This search determines the biaxial strain in the (001) plane that gives AgAuHg2 (Pmm2) a volume per atom of 18.18 Å³ within 0.02 Å³. Each run is a PBEsol calculation in SIESTA. The available settings are limited to -2.25, -1.5, -0.75 and 0 %.

The first run, at 0 %, gives 18.50 Å³. So far the result is too high. It is known that stretching a crystal usually gives it more volume. This points to -0.75 % as the next setting, and it gives 18.40 Å³.

The linear estimate from the last two runs is about -2.40 %. The closest setting that can be run is -2.25 %, and it gives 18.17 Å³. This meets the target within the tolerance. The search ends after three runs.